Runs with EAM in LAMMPS are used to find the thickness of a film with (100) faces at which Ag (C2/m) reaches a mean nearest-neighbour distance of 2.8004 Å. A deviation of up to 0.0010 Å is accepted. Calculations are available only at 5.9, 7.3, 8.8 and 10.3 Å.

At 8.8 Å, the first run gives 2.8186 Å. The target is lower than this. To learn which way to go, a second run is made at 5.9 Å. It yields 2.8007 Å. With 2.8007 Å, the run at 5.9 Å is within the tolerance. The search ends here.